Which strain along [100] under uniaxial stress brings the density of TiS3 (P2_1/m) to 3.356 g/cm³, within 0.006 g/cm³? PBE+D3(BJ) calculations in the unnamed plane-wave code are made at several settings to find out. The available settings are limited to -2.4, -1.2, 0, +1.2 and +2.4 %.

At -1.2 %, the first result is 3.391 g/cm³.

So far the value was too high. The next setting, 0 %, lies on the side indicated by the fact that stretching a crystal usually lowers its density. Its result was 3.358 g/cm³.

This is within the tolerance. The search ends after two runs.